We want to find the biaxial strain in the (0001) plane at which the strain normal to the plane of HfSiC2 (P6_3mc) comes to 1.502 %, to within 0.100 %, using PBEsol calculations in the unnamed code. Only the settings -1.6, -0.8, +0.8 and +1.6 % are available for runs.

Our first calculation was done at +0.8 %. It gives -0.754 %.

Our current value was too low. Physics helps here: a crystal that is stretched in a plane usually gets thinner across it. That fixes the side of the next setting, -1.6 %, and the run there gave 1.439 %.

The value is within the tolerance, and we stopped the search at this point, after two runs in total.